Runs with SCAN in VASP 6.6.1 are used to determine the pressure at which Cs2SnCl6 (Fm-3m) has a lattice parameter a of 10.267 Å, within 0.020 Å. Results can only be obtained for 0, 0.5, 1 and 2 GPa.

The first run, at 0 GPa, gives 10.374 Å. At this stage the result is too high. It is known that pressure usually shortens the lattice parameters, so the search moved to 1 GPa, which gave 10.193 Å. On a linear estimate from the two latest runs, the target lies near 0.59 GPa. The nearest setting is 0.5 GPa, giving 10.267 Å. The result is within the tolerance, and no further runs are needed.